**Screening crystals that contain ruthenium by elastic constant C12**

Which of 10 crystals that contain ruthenium has an elastic constant C12 of 220.97 GPa, to within 5.00 GPa? The elastic constant C12 is calculated with r2SCAN in GPAW, one candidate at a time. From earlier calculations, the candidates have the following values of formation energy.

| candidate | structure | formation energy (eV/atom) |
|---|---|---|
| GaRu3 | Cu3Au type | 0.134 |
| Al2Ru | antifluorite | -0.362 |
| Pd3Ru | Cu3Au type | 0.223 |
| TaRu3 | Cu3Au type | -0.197 |
| Ni3Ru | Cu3Au type | 0.203 |
| AlRu | CsCl type | -0.710 |
| TiRu | CsCl type | -0.841 |
| HfRu | CsCl type | -0.870 |
| VRu | CsCl type | -0.265 |
| Al2Ru | I4/mmm | -0.742 |

Earlier results for crystals that contain ruthenium show that those with a higher formation energy mostly have a higher elastic constant C12. This guides the choice here, though the rule is drawn from crystals that contain ruthenium only.

1. The first candidate is GaRu3, with an elastic constant C12 of 244.91 GPa.
2. Above the target, so the search moves to a lower formation energy. TaRu3, with -0.197 eV/atom, gives 234.34 GPa.
3. Joining the last two points with a straight line gives a formation energy near -0.616 eV/atom. AlRu, with -0.710 eV/atom, is nearest among the rest and gives 159.48 GPa.
4. A straight line through the two latest results meets the target at a formation energy of about -0.289 eV/atom. VRu (-0.265 eV/atom) is the nearest still untried, and it gives 224.03 GPa.

This crystal is the one sought. The search is complete after four runs.